# A target ionisation energy among films that contain silicon

Among 9 films that contain silicon, one with an ionisation energy of 5.04 eV, within 0.10 eV, is wanted. Calculations with HSE06 in the unnamed plane-wave code treat one candidate at a time. A separate relaxation with r2SCAN supplied the crystal structures. The band gap of each candidate has been calculated before. The table that follows reports these results.

| candidate | crystal structure | film | band gap (eV) |
|---|---|---|---|
| BaSrSi4(110) | C222_1 | 20.0 Å | 0.3 |
| CuSiAsS(11-20) | R3m | 7.5 Å | 1.2 |
| MgGa2SiN4(100) | I-42m | 9.1 Å | 1.0 |
| Cu2SiTe3(100) | Imm2 | 4.2 Å | 1.5 |
| ThHfSi2O8(100) | I-4m2 | 6.9 Å | 5.6 |
| Si5C3(11-20) | P3m1 | 6.3 Å | 0.2 |
| Si2GeSn(11-20) | R3m | 6.2 Å, H-capped | 2.1 |
| Si6GeC(11-20) | R3m | 3.7 Å | 1.1 |
| Zr2TaSiC4(11-20) | P3m1 | 6.8 Å | 0.4 |

For films that contain silicon, previous results link the two properties. A larger band gap usually comes with a higher ionisation energy. This guides the choice.

We begin with BaSrSi4(110), which gives 3.43 eV.

The next candidate, Si2GeSn(11-20), has a larger band gap of 2.1 eV, since the last result was too low. It gives 5.09 eV.

This meets the target of 5.04 eV within the tolerance. The crystal sought has been found after two runs.